Calculations with HSE06@PBE in GPAW serve to establish the biaxial strain in the (001) plane at which SiO2 (rutile) attains a band gap of 7.25 eV, within 0.02 eV. Geometries were taken from a prior relaxation with PBEsol. The available runs are restricted to the settings -0.8, 0, +0.8 and +1.6 %.

The search starts at 0 %, where the result is 7.52 eV. The value is too high, but one run alone does not indicate the direction of change, so a second run follows at -0.8 %, giving 7.67 eV. From the last two runs, a linear estimate puts the target at approximately +1.44 %. The next run is therefore at +1.6 %, the nearest setting available, and gives 7.24 eV. The result agrees with the target of 7.25 eV within the tolerance, so no further run is needed.